Our task is to find, among 11 crystals of space group I-42d, a crystal with a band gap of 0.81 eV, within 0.09 eV. Each candidate gets its own r2SCAN calculation in VASP 6.6.1. We take the crystal structures as relaxed beforehand with PBE, and compute everything here on top of them. For each candidate, the mean atomic mass is already known. Here it is:

\begin{tabular}{lr}
\hline
candidate & mean atomic mass (u) \\
\hline
AgInTe2 & 119.5 \\
Ga2BiSb & 117.5 \\
Ge2SiN4 & 32.8 \\
ScCuSe2 & 66.6 \\
Al2BiSb & 96.2 \\
ScInN2 & 46.9 \\
LiAgF2 & 38.2 \\
HfS2 & 80.9 \\
CdSiAs2 & 72.6 \\
CoCl2 & 43.3 \\
MnCdS2 & 57.9 \\
\hline
\end{tabular}

If we look at earlier results for crystals of space group I-42d, a higher mean atomic mass mostly comes with a smaller band gap. We choose the next candidate with that in mind. First up is MnCdS2. It comes out at 2.10 eV. Too high. We move to a higher mean atomic mass and take Al2BiSb, whose mean atomic mass is 96.2 u. It gives 0.80 eV. This crystal meets 0.81 eV, and we need to look no further.